## Matching the minimum direct gap of Cs2TlBiBr6 (Fm-3m) to a target by changing the biaxial strain in the (001) plane

Calculations with PBE in GPAW 26.7.0 are used to find at which biaxial strain in the (001) plane the minimum direct gap of Cs2TlBiBr6 (Fm-3m) comes to 1.663 eV, within 0.020 eV. Runs are possible only at -2.4, -1.6, -0.8 and 0 %.

The search begins at −2.4 %, which gives 1.385 eV. The first run was at an end of the available range, and the result came out too low. This leaves settings on one side only. The next choice is −0.8 %, which gives 1.601 eV. From a straight line through the last two points, the target lies at about −0.34 %. The run at 0 % gives 1.697 eV. Between −0.8 % and 0 % there is no further setting to try. Their results enclose 1.663 eV, yet neither is within the tolerance. The closer one is 0 %, at 1.697 eV. A linear estimate places the target near −0.28 %.

The table below lists all runs in the order they were made.

```
strain (%)  minimum direct gap (eV)
−2.4                          1.385
−0.8                          1.601
0                             1.697
```